Using PBEsol in SIESTA, we calculate the density of 10 crystals of space group R-3m that contain oxygen one at a time until one lies within 0.09 g/cm³ of 5.22 g/cm³.

The following table gives the known mean atomic mass for each candidate.

| candidate | mean atomic mass (u) |
|---|---|
| CuAuO2 | 73 |
| Mg3ZnO4 | 25 |
| Rb2Sn2O3 | 65 |
| ScOF | 27 |
| Mg2GaIn3O8 | 42 |
| MgZnO2 | 30 |
| NaAlO2 | 20 |
| LiLaO2 | 44 |
| LiInAg6O4 | 69 |
| MgPdO2 | 41 |

Earlier results for crystals of space group R-3m that contain oxygen show that those with a higher mean atomic mass mostly have a higher density. This guides the choice of the next candidate. For Mg2GaIn3O8, the first candidate, the calculation gives 5.60 g/cm³. This is too high, so the next candidate has a lower mean atomic mass: MgPdO2, with 41 u. It gives 6.46 g/cm³. MgPdO2 went the wrong way relative to the target. The mean atomic mass does not tell the whole story, so the search continues. We need a lower value and therefore a lower mean atomic mass. The next candidate, Mg3ZnO4 (25 u), yields 4.40 g/cm³. Drawing a straight line through the last two results gives a mean atomic mass of about 31 u for the target. Next, then, is MgZnO2 (30 u), with 5.27 g/cm³. This crystal is the one that was looked for, and the search ends.